At which pressure does the density of ZrTi (CsCl type) reach 6.59 g/cm³, within 0.04 g/cm³? PBE calculations in Quantum ESPRESSO answer this. Calculations are available only at 0, 5, 10 and 15 GPa.

Starting at 0 GPa, the value is 5.78 g/cm³. So far the result is too low. Because pressure raises the density, the search moves to 10 GPa. The result there is 6.33 g/cm³. Drawing a straight line through the last two points puts the target near 14.7 GPa. At 15 GPa, the nearest available setting, the value is 6.57 g/cm³. The value falls within the tolerance, and no further runs are needed.